We search 15 crystals of space group P4/mmm for a formation energy of −1.7694 eV/atom within 0.0800 eV/atom, running PBE+D3(BJ) in Quantum ESPRESSO 7.5 on one candidate after another. The table below lists the mean nearest-neighbour distance of each candidate from earlier calculations.

| candidate | mean nearest-neighbour distance (Å) |
|---|---|
| Li5PH2 | 2.0199 |
| NaSbTe2 | 3.0511 |
| AlCuO2 | 1.9586 |
| Na4SrTe2F2 | 2.6180 |
| HgPbF6 | 2.1347 |
| Rb4SrSe2F2 | 2.8856 |
| CuCl2 | 2.2437 |
| HgGeF6 | 1.9460 |
| LiLaO2 | 2.1297 |
| HgSnF6 | 2.0525 |
| Rb5PH2 | 2.9131 |
| MgIn3 | 3.1707 |
| HgSiF6 | 1.8722 |
| Na4SrSe2F2 | 2.5137 |
| Na5PH2 | 2.4147 |

For crystals of space group P4/mmm, earlier results link a larger mean nearest-neighbour distance to a higher formation energy in most cases, and the search follows this trend.

Starting with CuCl2, we obtain −0.3204 eV/atom.

To bring the value down, we pick a crystal with a smaller mean nearest-neighbour distance, HgSiF6 at 1.8722 Å. It gives −2.0431 eV/atom.

The straight line through the two latest results hits the target near a mean nearest-neighbour distance of 1.9312 Å. HgGeF6, at 1.9460 Å, is the nearest remaining choice and returns −1.7771 eV/atom.

This crystal meets the target of −1.7694 eV/atom, so the search ends after three runs.